## Search over biaxial strain in the (10-10) plane for a target density of HfSiC2 (P6_3mc)

Which biaxial strain in the (10-10) plane gives HfSiC2 (P6_3mc) a density of 7.294 g/cm³ within 0.007 g/cm³? Calculations with PBEsol in the unnamed plane-wave code answer this. Runs are restricted to 0, +0.5, +1 and +1.5 %, with no intermediate settings possible.

Starting from 0 % gives 7.380 g/cm³. Because stretching a crystal usually lowers its density, a value that is too high points to +1 % as the next setting. That run gives 7.289 g/cm³. The tolerance is met, and the search concludes. Between the runs, interpolation gives about +0.945 % for exactly 7.294 g/cm³.